**Which of the crystals that contain aluminium comes closest to a target formation energy?**

Calculations with r2SCAN in VASP, one candidate at a time, are used to find which of 12 crystals that contain aluminium has a formation energy of -1.2454 eV/atom, within 0.0800 eV/atom. The mean atomic mass is already known for every candidate, as listed below.

```
candidate   structure  mean atomic mass (u)
Al5AuS8         F-43m                 42.03
Al2GaSbAsP         P1                 58.56
YScAlInN4          Pm                 41.46
TiAlRu2       Heusler                 69.25
Sc4Al3N7         C2/m                 25.63
AlTlAsP           R3m                 84.31
GaAlSb2          C222                 85.06
Al4PN3          P-43m                 22.62
Al3As2P         I-4m2                 43.63
ScAlTl2F8      I4/mmm                 52.72
TaAlCuAg        F-43m                 94.84
Al7CuRu8       I4/mmm                 66.31
```

Earlier calculations on crystals that contain aluminium show that the formation energy mostly increases with the mean atomic mass. This rule, which we apply only to crystals that contain aluminium, guides the choice. Starting with TiAlRu2, we find a formation energy of -0.8390 eV/atom. This is too high, so we turn to a crystal with a lower mean atomic mass: Al2GaSbAsP, with 58.56 u. It gives -0.4643 eV/atom. The value for Al2GaSbAsP is further from the target than before. This shows that the mean atomic mass alone does not fix the result, and the search continues. Since the value is too high, we look for a lower mean atomic mass. Al5AuS8, at 42.03 u, gives -1.0947 eV/atom. From a straight line through the last two results we estimate a mean atomic mass of 38.08 u. The nearest candidate left is YScAlInN4, with 41.46 u, giving -1.2616 eV/atom. This is the crystal we were looking for, so the search ends after four runs.